The question was which of 12 crystals that contain titanium has a density of states near the Fermi level of 1.062 states/eV per atom, within 0.030 states/eV per atom. The density of states near the Fermi level had to be calculated with PBE in VASP 6.6.1 for one candidate at a time.

The table below lists the volume per atom of each candidate, as known from earlier calculations.

```
candidate           volume per atom (Å³)
TiCu2Au (F-43m)                     14.7
Ti2TaAlW4 (P4/mmm)                  16.3
ZrTi3N4 (C2/m)                      10.3
TiTaVC (R3m)                        13.9
Hf3TiCN3 (I4mm)                     11.5
TiCu2Pt (F-43m)                     14.1
Ti3Zn4W3 (Amm2)                     15.4
TiAl2 (Cmmm)                        15.9
Ti4TaAlGa4 (C2/m)                   16.0
SrTiRuPbO6 (P4mm)                   12.4
TiAs (zinc blende)                  23.9
TiTaO4 (Cmmm)                       11.5
```

Among crystals that contain titanium, a larger volume per atom has mostly gone together with a higher density of states near the Fermi level in earlier results, and this guided the search. I began with TiAl2, whose density of states near the Fermi level came out as 0.448 states/eV per atom. As the value was too low, I moved to TiAs, whose volume per atom of 23.9 Å³ is larger. It gave 1.066 states/eV per atom. At 1.066 states/eV per atom, TiAs meets the target of 1.062 states/eV per atom, and no further runs were needed after two runs.